## Screening crystals of four elements for a target minimum direct gap

Which of 14 crystals of four elements has a minimum direct gap of 5.009 eV? A deviation of up to 0.200 eV is accepted. The minimum direct gap is computed with r2SCAN+D3(BJ) in the unnamed code, for one crystal after another.

Earlier calculations provide the starting data. The table lists the formation energy for each candidate.

| candidate | structure | formation energy (eV/atom) |
|---|---|---|
| BaCaZr2O6 | Cmmm | -3.5648 |
| HfSn2Se2S4 | C2/m | -0.8913 |
| Mg2HfSiO6 | R3 | -3.1888 |
| ScGaAu2S4 | P-3m1 | -0.9985 |
| Zn5CdTe5Se | P3m1 | -0.5429 |
| TiSn3SeS7 | Cm | -0.7661 |
| Zn2SiSnO6 | R3 | -2.0531 |
| AlPSe2S2 | C2 | -0.6099 |
| Ca2LuTaO6 | P4/mmm | -3.2329 |
| InSbTe2Se | R3m | -0.3307 |
| Sr2HfSnO6 | I4/m | -3.1343 |
| GaInCdO4 | R3m | -1.7547 |
| In3TeSeS | Cm | -0.6037 |
| CaMgH4O4 | C2/m | -1.9515 |

Earlier results for crystals of four elements show that those with a higher formation energy mostly have a smaller minimum direct gap. This guides the choice of candidates.

The first candidate is Zn5CdTe5Se. Its minimum direct gap comes out as 0.930 eV.

The result lies below the target. The search moves to a lower formation energy. The next candidate is Sr2HfSnO6, with -3.1343 eV/atom. It yields 5.083 eV.

This crystal is the one that was looked for. The search ends here.